### Matching a target volume per atom within crystals that contain ytterbium

The question is which of 11 crystals that contain ytterbium has a volume per atom of 15.838 Å³, within 0.500 Å³. The volume per atom is calculated with PBEsol in VASP 6.6.1, one candidate at a time. The mean atomic mass of every candidate is already known and is listed below.

| candidate | mean atomic mass (u) |
|---|---|
| YbMn2BiSb (P3m1) | 122.7 |
| YbMg2Sb2 (P-3m1) | 93.0 |
| YbNiSb (half-Heusler) | 117.8 |
| YbPbSe2 (R-3m) | 134.5 |
| YbNb2O6 (P4/mmm) | 50.5 |
| YbNi2Ge2 (I4/mmm) | 87.1 |
| Yb2SO (P4/mmm) | 98.5 |
| YbYAl2O6 (P-3m1) | 41.2 |
| YbPd5 (P6/mmm) | 117.5 |
| NaYbS2 (R-3m) | 65.0 |
| Yb3SnO (Pm-3m) | 130.8 |

For crystals that contain ytterbium, earlier calculations indicate that where the mean atomic mass is higher, the volume per atom is mostly larger as well. This trend steers the search.

The first candidate is YbNiSb, with a calculated volume per atom of 20.456 Å³.

To bring the result down, a crystal with a lower mean atomic mass is needed, and YbNi2Ge2, with a mean atomic mass of 87.1 u, gives 15.592 Å³.

With this the result falls inside the tolerance, which identifies the crystal that was looked for.